Search among 10 crystals that contain silicon for a minimum direct gap of 1.880 eV, tolerance 0.200 eV. Method: PBE in CP2K 2026.2, one candidate per run. Earlier runs already give the volume per atom for all candidates. See the table.

```
candidate	volume per atom (Å³)
NiSi3P4 (I-42m)	17.704
HfSi3O8 (P2)	8.916
BaSiO3 (Amm2)	13.931
La2SiGeO7 (Cm)	15.696
Ti3Si3N8 (Pm)	12.330
Si5Ge6Sn (Cm)	23.302
SiGe2SnS5 (Cm)	22.820
SiSn3C4 (P-43m)	14.928
HfSi2GeO8 (Imm2)	9.705
Si7Sn3 (Imm2)	24.699
```

Earlier results on crystals that contain silicon are used here. In that group, the minimum direct gap is mostly smaller where the volume per atom is larger.

1. Start: SiGe2SnS5, with a minimum direct gap of 1.140 eV.
2. Below target. Next candidate: NiSi3P4, whose volume per atom is smaller at 17.704 Å³. Result: 0.497 eV.
3. The result for NiSi3P4 moved away from the target, against the rule of thumb. The volume per atom does not decide alone. The search continues. Since the value falls short of the target, we choose a smaller volume per atom: Ti3Si3N8 (12.330 Å³), which gives 1.919 eV.

This crystal fits the target 1.880 eV. The search ends here, after three runs.